The question was which of these 15 crystals of space group Cm reaches a maximum zone-centre phonon frequency without LO shift of 733.56 cm⁻¹, give or take 20.00 cm⁻¹. I worked through them one by one with MACE-MPA-0 in MACE.

The mean atomic mass is already known for every candidate, and I list it below.

<table>
<tr><th>candidate</th><th>mean atomic mass (u)</th></tr>
<tr><td>NiPtRu2</td><td>114.0</td></tr>
<tr><td>YGaN2</td><td>46.7</td></tr>
<tr><td>InBSb2</td><td>92.3</td></tr>
<tr><td>TiTa5N3</td><td>110.5</td></tr>
<tr><td>ScGa2InO6</td><td>39.5</td></tr>
<tr><td>Sb4Te5Se</td><td>120.4</td></tr>
<tr><td>Al4GaAs5</td><td>55.2</td></tr>
<tr><td>Si3Ge2Sn3C4</td><td>52.8</td></tr>
<tr><td>In4Sb2AsP</td><td>101.1</td></tr>
<tr><td>HfSnS4</td><td>70.9</td></tr>
<tr><td>Al2Cd3SnO8</td><td>45.6</td></tr>
<tr><td>In6As5P</td><td>91.2</td></tr>
<tr><td>FePdB</td><td>57.7</td></tr>
<tr><td>Zr3Ti3WN7</td><td>49.9</td></tr>
<tr><td>ScAl2GaO6</td><td>26.5</td></tr>
</table>

For crystals of space group Cm, previous results suggest that a higher mean atomic mass tends to mean a lower maximum zone-centre phonon frequency without LO shift, and I picked candidates accordingly.

The first candidate was ScGa2InO6. Its maximum zone-centre phonon frequency without LO shift is 681.32 cm⁻¹. Too low. Next I took ScAl2GaO6, whose mean atomic mass is lower (26.5 u), and got 724.79 cm⁻¹. So this one fits, and I did not need to look further.